Goal: find the pressure at which Te2Se7 (P1) has a lattice parameter c of 6.686 Å within 0.004 Å, using PET-OMAD-S calculations in UPET 0.3.1. Sampling is restricted to 0, 0.5, 1 and 2 GPa, with nothing in between.

At 0.5 GPa, the first run gives 6.706 Å. Next is 1 GPa, chosen because pressure usually shortens the lattice parameters and the value so far is too high. It gives 6.686 Å. The target of 6.686 Å is met within the tolerance, and the search is complete after two runs.